A series of r2SCAN calculations with VASP 6.6.1 was used to identify the strain along [0001] under uniaxial stress at which the density of WSi2 (P6_222) comes to 9.971 g/cm³, within 0.009 g/cm³. Calculations are available only at the following settings: -1, 0, +1 and +2 %.

The first setting, 0 %, gives a value of 9.948 g/cm³. It is known that stretching a crystal usually lowers its density. As the value so far was too low, the search moved to −1 %, where the result was 9.992 g/cm³. The search ends without a setting that meets the tolerance. The target of 9.971 g/cm³ falls between the results obtained at −1 % and 0 %, which are adjacent among the available settings. The nearest value, 9.992 g/cm³, belongs to −1 %. A straight line between the two results would reach the target at about −0.5 %.